The in-plane stress of Sr3Co2Cl2O5 (I4/mmm) should come to -2.04 GPa (tolerance 0.30 GPa). The biaxial strain in the (001) plane is varied, and each setting is calculated with PBEsol in VASP. The available settings are -2, -1, +1 and +2 %, and no others can be run.

First run at -2 %: -3.79 GPa. More stretching needs more tensile stress. With the value too low, that points to +1 % as the next setting. Result: 1.66 GPa. The last two runs, joined by a straight line, put the target near -1.0 %. Next is -1 %, the nearest available, with -1.90 GPa. Close enough to -2.04 GPa. Stopped after three runs.